### Matching a set shear modulus within a group of crystals of three elements

This search covers 13 crystals of three elements. The goal is a shear modulus of 76 GPa, within 3 GPa. Candidates are calculated one at a time with MACE-MPA-0+D3(BJ) in MACE.

Previous calculations provide the mean nearest-neighbour distance for all candidates. They are listed in the following table.

```json
[
  {"candidate": "Ga2SeS", "structure": "P-6m2", "mean nearest-neighbour distance (Å)": 2.40},
  {"candidate": "Sr3SeO2", "structure": "P-3m1", "mean nearest-neighbour distance (Å)": 2.71},
  {"candidate": "AlGa2As3", "structure": "P3m1", "mean nearest-neighbour distance (Å)": 2.45},
  {"candidate": "ZrSnS4", "structure": "P2/m", "mean nearest-neighbour distance (Å)": 2.57},
  {"candidate": "AlIn2Se3", "structure": "P1", "mean nearest-neighbour distance (Å)": 2.51},
  {"candidate": "GaInTe2", "structure": "R3m", "mean nearest-neighbour distance (Å)": 2.67},
  {"candidate": "MgTiO3", "structure": "C2/m", "mean nearest-neighbour distance (Å)": 1.90},
  {"candidate": "Na3SbS4", "structure": "I-43m", "mean nearest-neighbour distance (Å)": 2.56},
  {"candidate": "InGeTe3", "structure": "R-3", "mean nearest-neighbour distance (Å)": 2.65},
  {"candidate": "LaGaO3", "structure": "cubic perovskite", "mean nearest-neighbour distance (Å)": 2.10},
  {"candidate": "La5YO9", "structure": "P3m1", "mean nearest-neighbour distance (Å)": 2.39},
  {"candidate": "ZnSiN2", "structure": "R3m", "mean nearest-neighbour distance (Å)": 1.78},
  {"candidate": "Al4AsP3", "structure": "Amm2", "mean nearest-neighbour distance (Å)": 2.37}
]
```

Earlier data on crystals of three elements help here. In these, the shear modulus is mostly lower where the mean nearest-neighbour distance is larger. This tells us which candidate to try.

The first calculation is for La5YO9. It gives 34 GPa. Too low. We move to a smaller mean nearest-neighbour distance and choose MgTiO3 (1.90 Å). The result is 70 GPa. The last two results give a linear estimate. The target should lie at a mean nearest-neighbour distance of about 1.82 Å. Among those left, ZnSiN2 is closest at 1.78 Å. It yields 89 GPa. The search ends here without a match. Based on the results so far and the rule that guided the search, the wanted crystal should have a mean nearest-neighbour distance between 1.78 Å and 1.90 Å. None of the untried candidates has a mean nearest-neighbour distance in that range. The closest result was that of MgTiO3, with 70 GPa. The search took three runs in total.